**Worked example: choosing from nitrogen interstitials by defect formation energy**

The task is to find, among 11 nitrogen interstitials, a crystal whose defect formation energy is 3.5 eV within 0.1 eV. Each candidate is calculated in turn with PET-MAD-S 1.6, using UPET 0.3.1. For each candidate the maximum shift of a host atom has been calculated before, and the values are listed in the table.

```
candidate	crystal structure	defect	max. shift of a host atom (Å)
YScInN3	P3m1	N interstitial, cell of 25 atoms	0.586
Nb2InC	P6_3/mmc	N interstitial, cell of 33 atoms	0.225
PtSb2	Pa-3	N interstitial, cell of 25 atoms	0.649
Be	hcp	N interstitial, cell of 37 atoms	0.268
Pt4Si3Ge	Pmc2_1	N interstitial, cell of 33 atoms	0.673
TaW2N3	P-6m2	N interstitial, cell of 25 atoms	0.318
ZrHf5N6	P2/m	N interstitial, cell of 25 atoms	0.346
Ta2Si	I4/mcm	N interstitial, cell of 25 atoms	0.101
TaN	WC type	N interstitial, cell of 37 atoms	0.623
Ta4N5	I4/m	N interstitial, cell of 37 atoms	0.745
BaRh2As2	I4/mmm	N interstitial, cell of 26 atoms	0.202
```

Earlier results for nitrogen interstitials show that those with a larger maximum shift of a host atom mostly have a higher defect formation energy. We use this to guide the choice.

1. We begin with the N interstitial in TaW2N3, and its defect formation energy is found to be 2.9 eV.
2. To bring the value up, we move to the N interstitial in ZrHf5N6, whose maximum shift of a host atom of 0.346 Å is larger. Its result is 3.2 eV.
3. That is too low, so we turn to a crystal with a larger maximum shift of a host atom: the N interstitial in YScInN3, whose maximum shift of a host atom is 0.586 Å. It gives 3.1 eV.
4. This result for the N interstitial in YScInN3 runs against the rule of thumb, showing that other things besides the maximum shift of a host atom matter. The search continues. Since the value is too low, we choose the N interstitial in PtSb2, with a larger maximum shift of a host atom of 0.649 Å, and obtain 3.5 eV.

This is the crystal that meets the target of 3.5 eV, and we stop after four runs.